## A screen of films that contain carbon for a given electron affinity

Here we have 12 films that contain carbon. We want one whose electron affinity is 1.7 eV, give or take 0.1 eV. The runs use PBE0@PBE in GPAW, one candidate at a time. The atomic positions and cells had been relaxed with r2SCAN before these runs.

Earlier calculations give the band gap of each candidate. The table below lists them.

```
candidate,crystal structure,film,band gap (eV)
SnC(110),zinc blende,"7.1 Å, H-capped",3.582
CsCSN(100),Pnma,11.9 Å,5.871
Li2CN2(100),I4/mmm,5.5 Å,5.047
Ba2Li2CS(11-20),P-6m2,8.3 Å,1.005
HfSiC2(11-20),R3m,8.3 Å,2.128
ZrSiC2(11-20),R3m,9.9 Å,2.149
Rb2CO3(10-11),P6_3/mcm,4.1 Å,4.881
SiC(10-10),P6_3mc,"5.3 Å, H-capped",4.896
Cs2PtC2(11-20),P-3m1,11.5 Å,2.266
CaCN2(11-20),R-3m,3.7 Å,5.300
BaMgC2O6(11-20),R-3m,7.5 Å,6.501
CaCd2C3N6(010),C2/m,5.3 Å,4.279
```

Earlier results for films that contain carbon show a pattern. Those with a larger band gap mostly have a smaller electron affinity. We use this to choose the next candidate.

First we calculate Li2CN2(100). Its electron affinity is 1.0 eV.

The value is below the target. Next comes SnC(110), whose band gap is smaller at 3.582 eV. The result is 1.8 eV.

This is the crystal we want. It took two runs to find it.